At which pressure does Zr3HfO8 (C2/m) reach a lattice parameter a of 11.70 Å, within 0.01 Å? Runs with LDA in GPAW 26.7.0 answer this. Runs are possible only at 0, 4, 8 and 16 GPa.

Starting at 0 GPa: 11.74 Å. As pressure usually shortens the lattice parameters, a value that is too high calls for a step toward 4 GPa. That run gives 11.68 Å. The search ends without a match. The target of 11.70 Å falls between the results for 0 GPa and 4 GPa, two neighbouring settings, and both miss the tolerance. 4 GPa comes closest, with 11.68 Å. Linear interpolation puts the target near 2.7 GPa.